## Setting the density of GaIn3Te4 (I422) through the choice of pressure

Which pressure gives GaIn3Te4 (I422) a density of 6.255 g/cm³, within 0.020 g/cm³? Runs with r2SCAN in GPAW settle it. Runs can be done only at 0, 0.5, 1 and 1.5 GPa.

The run at 0 GPa comes first and returns 6.025 g/cm³. So far the result is too low, and pressure raises the density. The search therefore moves to 0.5 GPa and obtains 6.148 g/cm³. A straight line through the last two results points to roughly 0.93 GPa. We take 1 GPa, the nearest setting available, and get 6.261 g/cm³. The result is close enough to 6.255 g/cm³, and the search ends here.